This section describes a search for the biaxial strain in the (0001) plane that brings the mean nearest-neighbour distance of AlGa3As3P (R3m) to 2.401 Å, with a tolerance of 0.002 Å. All runs use PBEsol in VASP 6.6.1. The available settings are limited to -1, 0, +1 and +2 %, and no runs are possible at other values.

At 0 %, a value of 2.413 Å is obtained in the first run. So far the result is too high. It is known that stretching a crystal usually moves its atoms apart. The search is therefore moved to -1 %, and 2.401 Å is obtained. This is within the tolerance around the target of 2.401 Å, and the search is ended after two runs.